The biaxial strain in its plane that brings WMoSe4 (single layer) to the wanted band gap

For WMoSe4 (single layer), I look for the biaxial strain in its plane at which the band gap comes to 1.840 eV, within 0.020 eV, using HSE06@PBE in GPAW 26.7.0. The structures come from an earlier relaxation with LDA, not with the method used here. I can run the calculations at 0, +1.5, +3 and +4.5 % and at no other settings.

Starting at +4.5 %, I get a value of 1.619 eV. A value below the target came from the very first run, which used an extreme setting. Only the settings on the opposite side are left, and +3 % is tried next, giving 1.835 eV. This meets the target 1.840 eV within the tolerance, so no further runs are needed.